We determine the biaxial strain in its plane at which the ionisation energy of HfS2 (single layer) reaches 6.74 eV, within 0.02 eV, using r2SCAN calculations in GPAW 26.7.0. Calculations are available only at -1.5, 0, +1.5 and +3 %.

A first run at +3 % returns 6.94 eV.

The first run sat at the edge of the available settings and exceeded the target. The search therefore moved inward to +1.5 %, where the result was 6.85 eV.

A straight line through the two most recent points meets the target near -0.3 %. The run at 0 %, the nearest possible setting, yields 6.75 eV.

The result meets the target of 6.74 eV within the tolerance, ending the search after three runs.